The aim is to find, among 12 crystals that contain gallium, a crystal whose minimum optical phonon frequency equals 21.00 cm⁻¹ to within 3.00 cm⁻¹. Candidates are evaluated successively by PET-OMAD-S calculations with UPET 0.3.1.

The following table gives the bulk modulus of the candidates, taken from previous calculations.

| candidate | structure | bulk modulus (GPa) |
|---|---|---|
| AlGa2In3N6 | P3m1 | 152 |
| GaIn4P5 | I-4m2 | 68 |
| AlGa2N3 | P3m1 | 185 |
| GaInPt | half-Heusler | 105 |
| ScAl2GaN4 | P-42m | 176 |
| AlGa2P3 | I-4m2 | 80 |
| Al4Ga2P5N | P3m1 | 88 |
| AlGa3Sb2As2 | Cmm2 | 55 |
| AlGaBiAs | Pmm2 | 51 |
| SrGa3Pt | I4mm | 73 |
| Li3GaPbTe4 | P-43m | 31 |
| AlGaBP3 | P3m1 | 97 |

Earlier results for crystals that contain gallium show that those with a higher bulk modulus mostly also have a higher minimum optical phonon frequency. This tendency guides the choice of candidates.

The search starts with AlGa2In3N6, which gives 51.40 cm⁻¹. The value lies above the target. The next candidate, GaInPt, has a lower bulk modulus of 105 GPa and gives 132.98 cm⁻¹. The result for GaInPt moved away from the target, contrary to the rule of thumb, indicating that the bulk modulus is not the only factor. The search continues. With the result too high, Li3GaPbTe4 is selected for its lower bulk modulus (31 GPa). Its calculated value is 22.60 cm⁻¹. Accordingly, this is the crystal in question, and the search ends here.